### GeSn (R3m): density against biaxial strain in the (0001) plane

At which biaxial strain in the (0001) plane does the density of GeSn (R3m) reach 5.382 g/cm³, within 0.007 g/cm³? Calculations with PET-MAD-S 1.6 in UPET answer this. The settings available for runs are 0, +0.5, +1 and +1.5 %, and no others.

The first run, at 0 %, gives 5.432 g/cm³. So far the result is too high. Since stretching a crystal usually lowers its density, the next run uses +1 %. The result is 5.360 g/cm³. A linear estimate from the last two runs points to about +0.69 %. We run at +0.5 %, the closest setting available. The result is 5.395 g/cm³. The search ends without a match. Settings +0.5 % and +1 % are neighbours, and 5.382 g/cm³ falls between their results. Neither lies within the tolerance. Closest is +0.5 %, which gives 5.395 g/cm³. Interpolating between the two results gives about +0.69 %.